### Selecting from crystals that contain sulfur by effective hole mass

The task is to find, among 9 crystals that contain sulfur, the one with an effective hole mass of 0.697 mₑ within 0.020 mₑ. Calculations with mBEEF in VASP 6.6.1 treat the candidates one by one. A separate method, HSE06, supplies the relaxed crystal structures used here.

Earlier calculations give the minimum direct gap of each candidate, as the following table lists.

| candidate | structure | minimum direct gap (eV) |
|---|---|---|
| GaCuS2 | R-3m | 1.8 |
| AgSbS | Pnma | 0.5 |
| In2S3 | Cc | 2.3 |
| ZnHg2PbS4 | R3m | 0.9 |
| YCuS2 | R-3m | 2.8 |
| Zn2Cd2SeS3 | R3m | 1.9 |
| AlCuS2 | R-3m | 2.5 |
| CuCSN | P6_3mc | 2.7 |
| ScCuS2 | R-3m | 2.3 |

Among crystals that contain sulfur, a larger minimum direct gap mostly goes with a larger effective hole mass, according to earlier results. The search uses this to choose candidates. The search starts with In2S3, whose effective hole mass comes out at 1.196 mₑ. The value is too high, so AgSbS, with a smaller minimum direct gap of 0.5 eV, comes next and gives 0.246 mₑ. That is too low, so the next candidate has a larger minimum direct gap: GaCuS2, with a minimum direct gap of 1.8 eV. It gives 0.684 mₑ. This crystal is the one the search looks for, so the search stops here.